## TaSnS4 (single layer): reaching a target film height by varying the biaxial strain in its plane

For TaSnS4 (single layer), the biaxial strain in its plane is changed until the film height comes to 2.879 Å, within 0.006 Å. Method: PBE. Program: GPAW. Runs are available only at -1.2, 0, +1.2 and +2.4 %.

Starting at +1.2 % gives 2.841 Å.

This is below the target. To find the direction, a second run is made at -1.2 %. It gives 2.919 Å.

A straight line through the last two runs reaches the target at about 0.0 %. The nearest setting available is 0 %. It gives 2.881 Å.

This meets the target of 2.879 Å. No further runs.